We sought the biaxial strain in the (100) plane at which the minimum direct gap of CuBSe2 (I-42d) reached 1.643 eV to within 0.005 eV, using PBEsol calculations in GPAW with local orbitals. The structures had been relaxed beforehand with HSE06. The available runs covered -0.5, 0, +0.5 and +1 % and no other settings.

The search began at 0 %, with a result of 1.577 eV. The value was below the target, and the direction was not yet known, so we tried +1 % next. This gave 1.641 eV. This was within the tolerance, and the search ended after two runs.